It is to be determined at which pressure a minimum direct gap of 1.1 eV ± 0.1 eV is obtained for Ti2AlAuO6 (Pmm2). LDA+U calculations are run in SIESTA for this. The calculations were done on structures that had previously been relaxed with PBEsol. Runs can be performed at the following settings only: 0, 5, 10 and 15 GPa.

A first run at 10 GPa gives 0.9 eV. The value is too low. Since the direction is not yet known, 0 GPa is tried next, and 1.5 eV is obtained.

About 6.7 GPa is obtained as a linear estimate from the last two runs. 5 GPa is the nearest setting available, and 1.1 eV is found there. This result is accepted, as it falls within the tolerance of the target. The search required three runs.

The runs described in this section are listed below in chronological order.

| pressure (GPa) | minimum direct gap (eV) |
|---|---|
| 10 | 0.9 |
| 0 | 1.5 |
| 5 | 1.1 |